## Looking through crystals of three elements for a set value of density

Runs with LDA in VASP 6.6.1 are made on 11 crystals of three elements, one candidate at a time, to find one with a density of 7.7 g/cm³ to within 0.4 g/cm³. For guidance, the known mean atomic mass of each candidate:

| candidate | mean atomic mass (u) |
|---|---|
| Li6ZnCd (R-3m) | 27 |
| Hf2CN (P-3m1) | 96 |
| HfNbC2 (R-3m) | 74 |
| Cs5KCl6 (C2/m) | 76 |
| Fe5Co3Pt2 (P4/mmm) | 85 |
| Zr3HfSi4 (Pm) | 71 |
| WSO6 (P6/mmm) | 39 |
| TaNb5P6 (Cm) | 69 |
| GaAlP2 (P3m1) | 40 |
| LiPbBi (half-Heusler) | 141 |
| GaCuO2 (R3m) | 41 |

Among crystals of three elements, a higher mean atomic mass has mostly gone with a higher density in earlier results. The search uses this as a guide.

We begin with Hf2CN. Its density is calculated as 13.7 g/cm³. Since that is too high, GaCuO2 is run next for its lower mean atomic mass (41 u). It gives 6.0 g/cm³. Below target, hence a candidate with a higher mean atomic mass: TaNb5P6, with 69 u, giving 7.5 g/cm³. This is the crystal we were looking for, so the search stops here.